The task: find the biaxial strain in the (001) plane at which MgAlNi6C2 (P4/mmm) has a volume per atom of 11.39 Å³, give or take 0.03 Å³. Calculations with PBE, run in VASP, will answer it. Keep in mind that runs can only be done at the following settings: -1.5, 0, +1.5 and +3 %.

Our first try is at +1.5 %, and it gives 11.17 Å³.

So far the value is too low. Since stretching a crystal usually gives it more volume, the next setting should lie on the side this points to, so we try +3 %. It gives 11.40 Å³. That is within the tolerance of the target, so the search is finished.